### Finding the strain along [11-20] under uniaxial stress that gives ScZnGaO4 (R3m) a set density

The task: find the strain along [11-20] under uniaxial stress that gives ScZnGaO4 (R3m) a density of 5.005 g/cm³, within 0.004 g/cm³. We calculate with PET-OMat-S in UPET. Only a fixed set of settings is available: -4.5, -3, -1.5 and 0 %.

Run one uses -4.5 % and yields 5.033 g/cm³. Physics points the way here: stretching a crystal usually lowers its density. With the value too high, we pick -1.5 %. The result is 4.974 g/cm³. We draw a straight line through the last two results. It hits the target near -3.1 %. We run at -3 %, the closest setting, and get 5.003 g/cm³. We are within the tolerance now, and the search stops after three runs.

The table lists every run above in the order it was made.

```
strain (%),density (g/cm³)
-4.5,5.033
-1.5,4.974
-3,5.003
```